At which biaxial strain in the (0001) plane does the minimum direct gap of LiF (wurtzite) equal 10.501 eV, within 0.020 eV? The question is answered by PBE0@PBE calculations in GPAW. These calculations used structures relaxed in advance with PBEsol. No settings other than -2, -1, 0, +1 and +2 % are accessible to calculation.

The initial run is made at 0 % and gives 10.642 eV.

Since the value is too high and its dependence on the setting is not yet known, a further run is made at +2 %. It gives 10.514 eV. This result lies within the tolerance, and the search ended.